The aim is to find, among 12 films that contain arsenic, a crystal whose ionisation energy is 5.30 eV within 0.03 eV. Each candidate is calculated in turn with r2SCAN+rVV10 in VASP. The structures used here had earlier been relaxed with r2SCAN.

The table lists the band gap for each candidate, taken from earlier calculations.

| candidate | crystal structure | film | band gap (eV) |
|---|---|---|---|
| InAs(10-10) | wurtzite | 3.7 Å | 1.7 |
| Al3BiSbAs(11-20) | P3m1 | 8.6 Å | 1.0 |
| Al2InSbAs2(100) | Imm2 | 10.5 Å | 0.9 |
| AlGa2As3(11-20) | P3m1 | 10.0 Å | 1.1 |
| GaInAsN(11-20) | P3m1 | 7.5 Å | 0.8 |
| RuAs4(010) | P2_1/c | 10.2 Å | 0.2 |
| Al2SbAs(11-20) | R3m | 4.2 Å | 2.0 |
| BaRu2As2(101) | I4/mmm | 3.9 Å | 0.2 |
| In3As2P(100) | I-4m2 | 8.5 Å | 1.2 |
| Ga3AsN2(110) | Cmc2_1 | 10.3 Å | 1.5 |
| Ga2AsN(11-20) | R3m | 5.4 Å | 0.6 |
| In2AsP(11-20) | P3m1 | 6.3 Å | 1.4 |

Earlier results for films that contain arsenic show that those with a larger band gap mostly have a higher ionisation energy, and this guides the choice.

1. Calculated first, Ga2AsN(11-20) gives an ionisation energy of 5.16 eV.
2. The value falls short, so the next candidate has a larger band gap: GaInAsN(11-20) (0.8 eV), giving 5.31 eV.

This crystal is the one that was looked for, so the search ends here.